**Adjustment of biaxial strain in the (001) plane to obtain a prescribed volume per atom for PbS (rock salt)**

The biaxial strain in the (001) plane at which the volume per atom of PbS (rock salt) equals 26.6 Å³ within 0.1 Å³ is sought. Calculations are carried out with PBE in GPAW. Runs are restricted to the settings -1.5, -0.75, 0, +0.75 and +1.5 %.

Starting at 0 %, the first result is 27.0 Å³. So far the result is too high. It is known that stretching a crystal usually gives it more volume. The search is therefore moved to -0.75 %, and 26.6 Å³ is obtained. This is within the tolerance around the target of 26.6 Å³, and the search is ended after two runs.